Finding the biaxial strain in the (0001) plane at which CaCu5 (P6/mmm) has the desired volume per atom

The task is to find the biaxial strain in the (0001) plane that gives CaCu5 (P6/mmm) a volume per atom of 14.543 Å³ within 0.010 Å³. Each run is a PBEsol calculation in VASP 6.6.1. Calculations can only be done at 0, +0.5, +1 and +1.5 %.

At +1 %, the first calculation gives 14.698 Å³. So far the value is too high. The next setting follows from the fact that stretching a crystal usually gives it more volume, which points to +0.5 %. Its result is 14.625 Å³. Drawing a straight line through the last two results gives roughly -0.06 %. The next run is at 0 %, the nearest available setting, and gives 14.546 Å³. This is close enough to 14.543 Å³, and the search ends after three runs.